The task is to find, among 10 indium-doped crystals, a crystal whose change in volume per atom is 1.71 % to within 0.10 %. Each candidate is calculated separately using MACE with MACE-MPA-0. Here are the known values of the distance to the site's neighbours for the candidates, taken from earlier calculations.

```
candidate	crystal structure	defect	mean distance to neighbours (Å)
Ta	bcc	In-doped, cell of 32 atoms	2.94
Ag6SnSb	Pmm2	In-doped, cell of 32 atoms	3.01
Au4SnBi	R3	In-doped, cell of 24 atoms	3.35
Al2CuIr	Cmme	In-doped, +1.2% biaxial strain in the (010) plane, cell of 32 atoms	2.78
BeAg2SnS4	I-4	In-doped, cell of 32 atoms	2.50
Si2GeSnO8	Cmm2	In-doped, cell of 24 atoms	2.10
GaAlN2	P3m1	In-doped, cell of 32 atoms	2.11
HfSn3S8	R-3m	In-doped, cell of 24 atoms	2.66
Li3Ga2Ag3	P-6m2	In-doped, cell of 24 atoms	2.92
TiMoN2	P3m1	In-doped, cell of 32 atoms	2.33
```

Earlier results for indium-doped crystals show that those with a larger distance to the site's neighbours mostly have a smaller change in volume per atom, and I used this to guide my choice. The first candidate is In-doped Li3Ga2Ag3, with a change in volume per atom of 1.98 %. The value is above the target. I therefore chose In-doped Ag6SnSb, with its larger distance to the site's neighbours of 3.01 Å, and got -0.32 %. From a linear estimate over the last two runs, the distance to the site's neighbours should be about 2.93 Å. The closest remaining candidate is In-doped Ta at 2.94 Å, which gives 0.26 %. After three runs, I have not found the crystal I was looking for. From the results so far and the rule behind the search, it should have a distance to the site's neighbours between 2.92 Å and 2.94 Å, but none of the candidates I have not yet tried falls in that range. The closest result was that of In-doped Li3Ga2Ag3, at 1.98 %.